Reaching a chosen minimum direct gap in Ba2TaBiS6 (Fm-3m) by adjusting the pressure

For Ba2TaBiS6 (Fm-3m), the pressure giving a minimum direct gap of 2.04 eV within 0.02 eV is sought through HSE06@PBE calculations in GPAW 26.7.0. Before the present calculations, each structure was relaxed with PBEsol. The accessible settings are limited to 0, 2, 4 and 8 GPa.

The first run, at 0 GPa, gives 2.08 eV.

Here the first setting, taken from one end of the range, gave too high a result. Consequently, the search moves to 2 GPa, which gives 1.99 eV. For the target of 2.04 eV, the two neighbouring settings 0 GPa and 2 GPa give results on either side, both outside the tolerance. Closest among them is 0 GPa, with 2.08 eV. Drawing a straight line between the two results gives about 0.9 GPa.